Using LDA in the unnamed code, I searched for the share of Pb replaced by Ge at which SnPb3Se4 (Pm-3m) has a lattice parameter a of 5.786 Å, to within 0.020 Å. The available runs cover 0, 33.3, 66.7 and 100 % and nothing in between.

My first calculation is at 33.3 %. It gives 5.902 Å. The result lies above the target. I do not yet know which way to go, so I try 0 %, which gives 6.009 Å. A linear estimate gives about 69 %. The nearest available setting is 66.7 %, and there the value is 5.777 Å. That is within the tolerance, so I ended the search here after three runs.